**Finding a target mean nearest-neighbour distance among crystals of space group P4/mmm**

The question is which of 12 crystals of space group P4/mmm comes within 0.0200 Å of a mean nearest-neighbour distance of 2.4865 Å. Calculations with PBEsol in the unnamed plane-wave code check one candidate at a time.

For every candidate, the mean atomic mass is known in advance:

| candidate | mean atomic mass (u) |
|---|---|
| TiAlN2 | 26 |
| MgTi6AlC2 | 36 |
| Ba2ZrNbO6 | 55 |
| IrRu | 147 |
| NbMoGe4 | 80 |
| CuPbTe2 | 131 |
| AlCo2Mo | 60 |
| ZrNbC2 | 52 |
| Zn2CdCu | 77 |
| TiTa3Ru2 | 132 |
| NiIr3 | 159 |
| TiAlAg2 | 73 |

Among crystals of space group P4/mmm, earlier results show that a higher mean atomic mass mostly goes with a larger mean nearest-neighbour distance. This guides the choice.

The first calculation treats TiAlAg2 and yields 2.7622 Å.

Since the value is too high, we choose TiAlN2, whose mean atomic mass is lower at 26 u. Its result is 2.0622 Å.

A straight line through the last two results puts the target at a mean atomic mass of about 54 u. Of the remaining candidates, Ba2ZrNbO6 comes closest (55 u) and gives 2.2183 Å.

The value is too low. Next comes AlCo2Mo, with a higher mean atomic mass of 60 u, and it gives 2.4732 Å.

The result matches the target of 2.4865 Å within the tolerance. This is the crystal the search looks for.